**Setting the lattice parameter a of AlHO2 (Pmn2_1) by varying the pressure**

For AlHO2 (Pmn2_1), the pressure giving a lattice parameter a of 2.842 Å (within 0.002 Å) is determined by a series of PBE runs in VASP 6.6.1. No settings other than 0, 2.5, 5 and 10 GPa were considered in the runs.

The search is started at 0 GPa, which gives 2.862 Å.

So far the value is too high. 2.5 GPa is tried next, since pressure usually shortens the lattice parameters. It gives 2.851 Å.

Linear estimation from the last two results gives about 4.5 GPa. At 5 GPa, the nearest setting available, 2.841 Å is obtained.

This result lies within the tolerance, so no further runs are made.